# Tuning the maximum zone-centre phonon frequency without LO shift of Si (diamond) by biaxial strain in the (111) plane

Target: maximum zone-centre phonon frequency without LO shift of Si (diamond) equal to 503.8 cm⁻¹, within 1.0 cm⁻¹. The biaxial strain in the (111) plane needed is found from PET-OMat-S calculations in UPET 0.3.1. Calculations can be carried out at -2.4, -1.2, 0, +1.2 and +2.4 % and at no other settings.

The search begins at 0 %, which gives 506.5 cm⁻¹. Above target. To learn the direction, +2.4 % is tried next: 500.2 cm⁻¹. The linear estimate is about +1.0 %. Nearest setting: +1.2 %. Result: 503.5 cm⁻¹. This falls within the tolerance, so no further settings were tried.